The biaxial strain in the (001) plane required for a chosen minimum direct gap in Ba2HfTiO6 (P4mm)

The task is to find the biaxial strain in the (001) plane that puts the minimum direct gap of Ba2HfTiO6 (P4mm) at 2.88 eV, with a tolerance of 0.02 eV. We calculate with r2SCAN, using VASP 6.6.1. Structure relaxation was done separately, with PBEsol. The available settings are -3, -1.5, 0, +1.5 and +3 %. There are no runs at any other setting.

The first calculation, at 0 %, yields 2.96 eV.

−3 % next, since the result is too high and a single run shows no direction. It gives 3.12 eV.

Draw a straight line through the last two points: it hits the target near +1.5 %. We take +1.5 %, the closest setting, and get 2.88 eV.

This lies within the tolerance of the target, and the search is done.